Problem: find one of 12 crystals that contain sulfur with a maximum zone-centre phonon frequency without LO shift of 341 cm⁻¹, allowing 4 cm⁻¹. Calculations use PBE+D3(BJ) in GPAW, one candidate at a time.

From earlier calculations, the candidates have the following mean nearest-neighbour distance:

```json
[
  {"candidate": "ZrHfSeS3", "structure": "P3m1", "mean nearest-neighbour distance (Å)": 2.57},
  {"candidate": "ZrHf2S6", "structure": "R-3", "mean nearest-neighbour distance (Å)": 2.54},
  {"candidate": "FeS", "structure": "P4/nmm", "mean nearest-neighbour distance (Å)": 2.17},
  {"candidate": "BiSbTe2S", "structure": "R3m", "mean nearest-neighbour distance (Å)": 2.96},
  {"candidate": "HfPtSe2S2", "structure": "Pm", "mean nearest-neighbour distance (Å)": 2.48},
  {"candidate": "TiS2", "structure": "P-3m1", "mean nearest-neighbour distance (Å)": 2.41},
  {"candidate": "TaReS4", "structure": "Pm", "mean nearest-neighbour distance (Å)": 2.40},
  {"candidate": "Sc2Zn2S5", "structure": "P-3m1", "mean nearest-neighbour distance (Å)": 2.49},
  {"candidate": "As2S3", "structure": "C2/m", "mean nearest-neighbour distance (Å)": 2.39},
  {"candidate": "ZrHfS4", "structure": "P-3m1", "mean nearest-neighbour distance (Å)": 2.55},
  {"candidate": "IrS2", "structure": "CdI2 type", "mean nearest-neighbour distance (Å)": 2.36},
  {"candidate": "MoSeS", "structure": "R3m", "mean nearest-neighbour distance (Å)": 2.44}
]
```

Earlier results for crystals that contain sulfur show that those with a larger mean nearest-neighbour distance mostly have a lower maximum zone-centre phonon frequency without LO shift. This guides the choice of the next candidate.

The first run concerns Sc2Zn2S5 and gives 380 cm⁻¹. The result exceeds the target. We therefore choose ZrHfSeS3, whose mean nearest-neighbour distance is larger (2.57 Å), and obtain 331 cm⁻¹. The line through the two most recent results reaches the target near a mean nearest-neighbour distance of 2.55 Å. We take ZrHfS4 (2.55 Å) and obtain 344 cm⁻¹. This crystal is the one sought, and the search ends.